The question is at which biaxial strain in the (11-20) plane the minimum direct gap of LuAl3O6 (R3) reaches 4.802 eV, within 0.010 eV. I answer it with PBE calculations in VASP. I can run the calculations at 0, +0.75, +1.5 and +2.25 % and at no other settings.

The first run, at +0.75 %, gives 4.865 eV.

The value lies above the target. To find the direction, I add a run at +1.5 %, which gives 4.799 eV. It falls within the tolerance, which ends the search after two runs.